We look for a crystal among 11 crystals that contain yttrium with a shear modulus of 61 GPa. A deviation of up to 4 GPa is accepted. Each candidate is calculated separately with UPET 0.3.1 at the PET-OMat-S level.

The table below shows the formation energy for each candidate. These values come from earlier calculations.

```
candidate  structure  formation energy (eV/atom)
YAlGa2N4       P-42m                     -0.8484
CsY2AsC         P4mm                     -0.3842
YSc2InN4        Pmmm                     -1.3049
Na5YSe2S2       P2_1                     -1.2940
Y2MgAu2Sn       P3m1                     -0.6958
YGaN2         P4/mmm                     -0.6970
YZn        CsCl type                     -0.3733
YSc3InN5        Cmmm                     -1.4203
YAl3NiPd    P6_3/mmc                     -0.7283
YScIn2N4       I-4m2                     -0.7688
Y2MgNiCu        Cmmm                     -0.3362
```

The choice is guided by earlier results for crystals that contain yttrium. They show that a higher formation energy mostly comes with a lower shear modulus.

The first candidate is YZn. Its shear modulus comes out as 33 GPa.

The value falls short. Y2MgAu2Sn has a lower formation energy, namely -0.6958 eV/atom. We calculate it and get 22 GPa.

The result for Y2MgAu2Sn does not follow the trend. The formation energy is not the only thing that counts. Since the value is too low, we look for a lower formation energy. YAlGa2N4 has -0.8484 eV/atom. It gives 59 GPa.

This is the crystal the search was after. It took three runs to find it.